Task: among 12 arsenic-doped crystals, find one with a maximum gap near the Fermi level of 0.42 eV, within 0.02 eV. Each candidate is calculated in turn with PBE+D3(BJ) in the unnamed code.

The distance to the site's neighbours of every candidate is known from earlier calculations. Here they are.

```
candidate	crystal structure	defect	mean distance to neighbours (Å)
SnSeS	P3m1	As-doped, cell of 27 atoms	2.73
MoSeS	R3m	As-doped, −3% biaxial strain in the (0001) plane, cell of 36 atoms	2.51
WMoSe4	P-6m2	As-doped, cell of 24 atoms	2.53
W3MoS8	Pmm2	As-doped, cell of 24 atoms	2.53
Bi2Sb2Te5S	Pm	As-doped, cell of 40 atoms	2.83
Hf2Sn2Se3S5	Cm	As-doped, cell of 24 atoms	2.67
WTeS	R3m	As-doped, cell of 36 atoms	2.55
Ga3In3Te4Se2	Cm	As-doped, cell of 36 atoms	2.57
W2TeSe3	P3m1	As-doped, cell of 24 atoms	2.56
GaS	R-3m	As-doped, +2.4% biaxial strain in the (0001) plane, cell of 64 atoms	2.43
MoSe2	R3m	As-doped, −0.75% biaxial strain in the (0001) plane, cell of 36 atoms	2.54
SiSeS	Pban	As-doped, cell of 48 atoms	2.36
```

Earlier results for arsenic-doped crystals help here. In these, the maximum gap near the Fermi level is mostly smaller when the distance to the site's neighbours is larger.

The first candidate is As-doped MoSe2. Its maximum gap near the Fermi level comes out as 0.62 eV. Too high. Next is As-doped Hf2Sn2Se3S5, whose distance to the site's neighbours is larger (2.67 Å). The result is 0.20 eV. A linear estimate from the last two results gives a distance to the site's neighbours of about 2.60 Å. The closest remaining candidate is As-doped Ga3In3Te4Se2 (2.57 Å). Its result is 0.21 eV. That is too low. So a crystal with a smaller distance to the site's neighbours is next: As-doped WTeS, with 2.55 Å. It gives 0.41 eV. This crystal fits. The search stops here.